Matching a target maximum atomic spin moment within a set of films that contain iron

Target: a maximum atomic spin moment of 2.70 μB, within 0.06 μB, among 13 films that contain iron. Candidates are calculated one at a time with LDA in Quantum ESPRESSO. The mean nearest-neighbour distance of each candidate is known from earlier calculations:

```
candidate         crystal structure                     film  mean nearest-neighbour distance (Å)
Fe2CoCu(110)                   Pmmm                    6.0 Å                                2.391
FeCoNi(100)                    Imm2                    4.8 Å                                2.341
FeB(001)                       Pnma                    7.9 Å                                1.889
FeNi4(001)                     Immm                    6.1 Å                                2.351
Fe3CoNiPd(010)                 Amm2                    7.1 Å                                2.410
Fe2Au3(111)                       –  12 Å, Fe at the surface                                2.664
MnFe2Si(110)                Heusler                    7.7 Å                                2.316
MnFe2Ni(110)                 P4/mmm                    3.4 Å                                2.388
Fe4Ni3Ru2(10-10)                  –  10 Å, Ru at the surface                                2.346
Fe2Ni(10-10)                      –  10 Å, Fe at the surface                                2.312
FeNi3(111)               Cu3Au type                    4.0 Å                                2.358
VAlFeCo(110)                  F-43m                    5.9 Å                                2.354
FeNiB2(010)                    Amm2                    7.0 Å                                1.910
```

The choice relies on earlier results for films that contain iron: where the mean nearest-neighbour distance is larger, the maximum atomic spin moment is mostly larger. Candidate 1, Fe2Ni(10-10): maximum atomic spin moment 2.59 μB. Below target. FeCoNi(100), whose mean nearest-neighbour distance is larger at 2.341 Å, gives 2.74 μB. With a target of 2.70 μB, this crystal meets the criterion, and no further crystals are needed.